At which share of S replaced by Te does Zn6SeS5 (P-4m2) have a maximum zone-centre vibration frequency of 301 cm⁻¹, to within 5 cm⁻¹? We address this with PET-OMAD-S calculations in UPET 0.3.1. Runs were possible only at the settings 40, 60, 80 and 100 %.

The first run, at 80 %, gives 274 cm⁻¹.

The value is too low. A single run cannot show the trend, so we also run at 60 %. That gives 290 cm⁻¹.

The last two runs suggest, on a straight line, a setting of about 46 %. The closest available choice is 40 %, which gives 302 cm⁻¹.

This value meets the target of 301 cm⁻¹ within the tolerance. The search is complete.